We want to find the pressure at which Sr2HfTiO6 (P4/mmm) has a lattice parameter a of 3.9874 Å, within 0.0050 Å. The runs are done with PBE in Quantum ESPRESSO 7.5. Keep in mind that calculations are available only at 0, 5, 10 and 15 GPa, so the answer has to be one of these settings.

The calculation at 0 GPa comes out at 4.0648 Å. So far the result is too high. Recall that pressure usually shortens the lattice parameters. Following that, we try 10 GPa next and obtain 3.9909 Å. The result lies within the tolerance, and we are done.